# Finding the pressure that sets the minimum direct gap of CaSnO3 (R3m)

Here the pressure is varied until the minimum direct gap of CaSnO3 (R3m) lies within 0.060 eV of 3.389 eV. Every run uses LDA and the program Quantum ESPRESSO 7.5. Only the settings 0, 4, 8 and 16 GPa can be computed. Intermediate values are not available.

A first calculation at 4 GPa yields 3.097 eV. Since the result is too low and its trend is not yet known, a second calculation is carried out at 0 GPa, giving 2.740 eV. The straight line through the last pair of points crosses the target at about 7.3 GPa, so the next run is at 8 GPa, the nearest setting. It yields 3.424 eV. We are within the tolerance, so the search is complete.